This entry determines, by PBEsol calculations in GPAW 26.7.0, the strain along [100] under uniaxial stress at which Si3Ge (Cm) attains a transverse strain of 0.230 % within 0.030 %. The available settings are limited to -1.5, -0.75, +0.75 and +1.5 %. No other settings can be run.

Beginning with -0.75 %, I get 0.159 %.

So far the result is too low. It is known that a crystal that is stretched in one direction usually shrinks across it. This points me to -1.5 %, and that run gives 0.325 %.

I end the search without a match. Between -1.5 % and -0.75 %, two neighbouring settings, the result passes 0.230 %, yet both fall outside the tolerance. Of the two, -0.75 % comes closest with 0.159 %. Interpolating linearly, I place the target at about -1.07 %.